Searching among films that contain lead for a chosen ionisation energy

This search asks which of 8 films that contain lead reaches an ionisation energy of 4.41 eV, with a tolerance of 0.10 eV. The calculations use HSE06@PBE in GPAW and treat the candidates one by one. It is important to know that the atomic positions and cell shapes came from an earlier relaxation with PBEsol. The table below lists the band gap of all candidates, taken from calculations done earlier.

<table>
<tr><th>candidate</th><th>crystal structure</th><th>film</th><th>band gap (eV)</th></tr>
<tr><td>PbSO3(010)</td><td>P2_1/m</td><td>5.3 Å</td><td>4.4</td></tr>
<tr><td>CaPbTe2(11-20)</td><td>–</td><td>9 Å, Te at the surface</td><td>2.0</td></tr>
<tr><td>PbCO3(010)</td><td>Pnma</td><td>7.7 Å</td><td>5.1</td></tr>
<tr><td>GePbSeS(010)</td><td>Pmn2_1</td><td>11.5 Å</td><td>1.0</td></tr>
<tr><td>Pb3TeSe2(010)</td><td>P2_1/m</td><td>4.4 Å</td><td>1.9</td></tr>
<tr><td>PbS(001)</td><td>rock salt</td><td>14.8 Å</td><td>1.1</td></tr>
<tr><td>PbBrF(100)</td><td>P4/nmm</td><td>4.1 Å</td><td>4.4</td></tr>
<tr><td>Mg2PbSe3(001)</td><td>–</td><td>9 Å, Mg at the surface</td><td>0.9</td></tr>
</table>

Earlier work on films that contain lead shows a trend that helps here, since a larger band gap tends to come with a higher ionisation energy. Following this trend, we can pick the next candidate more sensibly.

We begin with GePbSeS(010), whose ionisation energy comes out as 3.70 eV.

The result is too low. Following our rule, we turn to CaPbTe2(11-20), which has a larger band gap of 2.0 eV, and obtain 4.94 eV.

From a linear estimate based on the last two results, the target lies at a band gap of about 1.6 eV. Among those left, Pb3TeSe2(010) is nearest (1.9 eV) and gives 5.11 eV.

Contrary to the rule, Pb3TeSe2(010) takes us further from the target. Clearly the band gap alone does not decide the outcome, so we carry on. Since the result is too high, the next candidate should have a smaller band gap. PbS(001), at 1.1 eV, gives 4.47 eV.

So this is the crystal we were looking for, with a result close enough to 4.41 eV. The search took four runs.